Task: among 11 crystals of space group I-4, find one with a band gap of 2.8 eV, within 0.2 eV. The band gap is calculated one candidate at a time with PBE0@PBE in GPAW 26.7.0. Geometries were taken from PBEsol relaxations done before these calculations.

Already at hand is the mean atomic mass of every candidate:

| candidate | mean atomic mass (u) |
|---|---|
| MgZnCd2Se4 | 78.8 |
| BPSe4 | 59.6 |
| BPO4 | 17.6 |
| Si4SnC5 | 29.1 |
| BPS4 | 28.3 |
| SiSnS4 | 45.8 |
| SiGeSn2O8 | 38.8 |
| MgZnCd2Te4 | 103.1 |
| Hf5SiN8 | 73.8 |
| CdGePbS4 | 74.4 |
| Hf2SiGeO8 | 48.8 |

The choice rests on earlier results for crystals of space group I-4. There, the band gap is mostly smaller where the mean atomic mass is higher.

A first run on Hf2SiGeO8 returns a band gap of 7.3 eV. The last result is above the target, so the search moves to a higher mean atomic mass. MgZnCd2Te4, with 103.1 u, gives 2.7 eV. Done in two runs: this crystal is the one that was looked for.